The question here is which of 10 crystals that contain carbon has a density of 3.3 g/cm³, to within 0.2 g/cm³. We calculate the density for one candidate at a time with PET-OMat-S in UPET. The following table lists the candidates together with their mean atomic mass, known beforehand.

```
candidate,mean atomic mass (u)
Ti5VC4 (P-3m1),33.8
Zr2HfCN2 (P-3m1),66.8
Si2GeSnC4 (Pm),36.9
Hf2SiC (Pmn2_1),99.3
GePb3C2 (Pm),119.7
Si5Ge2C (I-4),37.2
ZrTiC2 (P4/mmm),40.8
TiAl4C4 (P-3m1),22.6
HfV2SiC2 (P3m1),55.4
MoSiC2 (R3m),37.0
```

Earlier results for crystals that contain carbon show that those with a higher mean atomic mass mostly have a higher density, which guides the choice.

A first calculation, for Hf2SiC, yields a density of 10.2 g/cm³. The result is too high. Choosing a lower mean atomic mass, we take TiAl4C4, whose mean atomic mass is 22.6 u, and get 3.3 g/cm³. The result meets the target of 3.3 g/cm³, so this is the crystal we wanted.